Using the unnamed code with PBE, we search for the share of Ni replaced by Pt that brings the density of Ni6Si5Ge (Pm) to 10.9 g/cm³ within 0.3 g/cm³. The accessible settings are restricted to 0, 33.3, 66.7, 83.3 and 100 %.

A first calculation at 33.3 % returns 8.9 g/cm³.

The value is too low. To learn which way to move, a second run at 66.7 % is made, giving 10.9 g/cm³.

This value falls inside the tolerance, which concludes the search.